# Share of Pt replaced by Pd required for a target volume per atom in Pt2Ge (P-62m)

The share of Pt replaced by Pd that brings the volume per atom of Pt2Ge (P-62m) to 15.394 Å³ ± 0.020 Å³ is sought, using PET-OMat-S in UPET. Calculations can be set up at 0, 33.3, 66.7, 83.3 and 100 % and at no other settings.

At 0 %, the result is 15.896 Å³. The first run already used a setting at the end of the range, and its value came out too high. That leaves only the settings on one side of it, so the next run uses 66.7 %. It gives 15.669 Å³. The last step went the right way but not far enough. The next run, at 100 %, gives 15.406 Å³. The result lies within the tolerance, and no further runs are needed.